### K2Ba3Sr3 (R3m): lattice parameter c against share of Sr replaced by Ca

The task is to determine the share of Sr replaced by Ca that brings the lattice parameter c of K2Ba3Sr3 (R3m) to 33.7021 Å, allowing a deviation of 0.0600 Å. Each run is a PET-OMAD-S calculation in UPET 0.3.1. Consider only 0, 33.3, 66.7 and 100 %, since runs at any other setting are not possible here.

The run at 0 % returns 34.0781 Å. The first value is too high, and it was obtained at an end of the range. Only one direction is left. Setting 66.7 % gives 33.3128 Å. A linear estimate based on the last two runs gives about 33 %. At 33.3 %, the nearest available setting, the result is 33.7336 Å. The value is accepted. In total, three runs were made.